**Targeting a given mean nearest-neighbour distance within crystals of three elements**

To find a crystal with a mean nearest-neighbour distance of 2.672 Å within 0.030 Å among 14 crystals of three elements, candidates are calculated one after another with LDA in Quantum ESPRESSO. The table gives the known mean atomic mass of every candidate.

\begin{tabular}{lrr}
\hline
candidate & structure & mean atomic mass (u) \\
\hline
V6PN2 & P-31c & 40.52 \\
MgCdSe2 & P3m1 & 73.66 \\
AlRuMo2 & Heusler & 79.99 \\
Pb2TeS & P4/mmm & 143.51 \\
Al2InAs3 & I-4m2 & 65.59 \\
Zn3CdS4 & P-43m & 54.60 \\
LaSc3C & Pm-3m & 57.16 \\
NbCrC & P3m1 & 52.30 \\
YTiO3 & Pnma & 36.95 \\
Nb2CN & P4/mmm & 52.96 \\
SrMgO2 & P4/mmm & 35.98 \\
TiVSi2 & Pmmm & 38.74 \\
NaBrF & I4/mmm & 40.63 \\
NaBeP & P6\_3/mmc & 20.99 \\
\hline
\end{tabular}

Among crystals of three elements, a higher mean atomic mass mostly goes with a larger mean nearest-neighbour distance, according to earlier results. The search uses this trend to pick the next candidate.

1. Calculation starts with V6PN2, whose mean nearest-neighbour distance comes out at 2.000 Å.
2. The next candidate, AlRuMo2, has a higher mean atomic mass of 79.99 u, chosen because the last result was too low. Its result is 2.652 Å.

The target of 2.672 Å is met by AlRuMo2, at 2.652 Å, after two runs.